The question here is which strain along [0001] under uniaxial stress gives AlIn3O6 (R3) a volume per atom of 11.849 Å³, within 0.008 Å³. I calculated it with SevenNet-l3i5 in SevenNet. I have -2.4, -1.6, -0.8 and 0 % to choose from when setting up runs, and nothing in between.

At 0 % the result is 11.953 Å³. The result so far is too high. Since stretching a crystal usually gives it more volume, I moved to -1.6 %, which gives 11.849 Å³. That is within the tolerance, so the search ends here.